Calculations at the LDA level with VASP were used to find the biaxial strain in the (100) plane for which the volume per atom of TiNbAl6 (C2/m) equals 15.8 Å³ to within 0.1 Å³. Only the settings -2, -1, 0, +1 and +2 % could be sampled in the calculations.

The search was started at 0 %, where 15.3 Å³ was found.

The value obtained so far was too low. Since stretching a crystal usually gives it more volume, the search moved to +1 %, which gave 15.5 Å³.

The target is reached at about +2.5 % according to a straight line through the last two results. At +2 %, the closest available setting, 15.8 Å³ was found.

The deviation from the target of 15.8 Å³ is smaller than the tolerance, and the search was stopped at this point.